# Search among crystals of space group Imm2 for a given longitudinal speed of sound

Among 10 crystals of space group Imm2, the workflow seeks one with a longitudinal speed of sound within 0.1 km/s of 5.3 km/s, calculating the longitudinal speed of sound with PET-OMat-S in UPET 0.3.1 for one candidate at a time.

The mean nearest-neighbour distance of every candidate is known from earlier calculations and is listed below.

```
candidate	mean nearest-neighbour distance (Å)
TiNiPt	2.62
CuGe2Te2Se	2.55
GaInBP3	2.25
LaNdAl2Si2	2.71
Al2GaAsP2	2.41
NiCuRh	2.57
Mg4CdSe4S	2.57
HfCrN2	2.13
GaInBN3	1.85
GaInBAs3	2.37
```

In earlier results on crystals of space group Imm2, mean nearest-neighbour distances and longitudinal speeds of sound mostly move in opposite directions, a larger mean nearest-neighbour distance going with a lower longitudinal speed of sound. The search relies on this.

The first candidate is TiNiPt, with a longitudinal speed of sound of 4.8 km/s. The result lies below the target, so the search moves to a smaller mean nearest-neighbour distance. NiCuRh, at 2.57 Å, gives 5.3 km/s. The crystal therefore meets the target 5.3 km/s, which completes the search.